## Selection by defect formation energy among point defects in crystals that contain selenium

The task is to find which of 8 point defects in crystals that contain selenium has a defect formation energy of 1.5 eV, within 0.1 eV. The defect formation energy is calculated for one candidate at a time with LDA in Quantum ESPRESSO. From previous calculations, the following values of the outward shift of the neighbours are known for the candidates.

| candidate | crystal structure | defect | mean outward shift of neighbours (Å) |
|---|---|---|---|
| MoSeS | P6_3mc | Se vacancy, cell of 23 atoms | -0.04 |
| CdHgSeS | P3m1 | Cd vacancy, cell of 35 atoms | -0.17 |
| Zn4SeS3 | P3m1 | Zn vacancy (site 4 of 4), cell of 31 atoms | -0.07 |
| Sn6Te2SeS3 | C2/m | Se-on-S antisite (site 2 of 2), cell of 24 atoms | 0.06 |
| MoTeSe | P-3m1 | Te-on-Se antisite, +1.2% biaxial strain in the (0001) plane, cell of 24 atoms | 0.06 |
| NbSe2 | – | Se vacancy, sheet, cell of 35 atoms | 0.26 |
| Cd2SeS | Pmn2_1 | Se-on-S antisite, cell of 32 atoms | 0.09 |
| Sn2Pb3TeSe4 | I4mm | Te-on-Pb antisite (next to 2 Se and 4 Te), cell of 30 atoms | 0.01 |

For point defects in crystals that contain selenium, previous results indicate that the defect formation energy is mostly lower when the outward shift of the neighbours is larger. This is used to order the candidates.

The first calculation, for the Zn vacancy in Zn4SeS3, yielded 3.9 eV.

As the value is too high, the search moved to a larger outward shift of the neighbours, choosing the Se-on-S antisite in Cd2SeS (0.09 Å). The calculation gave 0.3 eV.

The value lies below the target. The next calculation was for the Te-on-Pb antisite in Sn2Pb3TeSe4, which has a smaller outward shift of the neighbours (0.01 Å), and the result was 1.5 eV.

The result matches the target of 1.5 eV, so this is the crystal that was looked for. The search took three runs.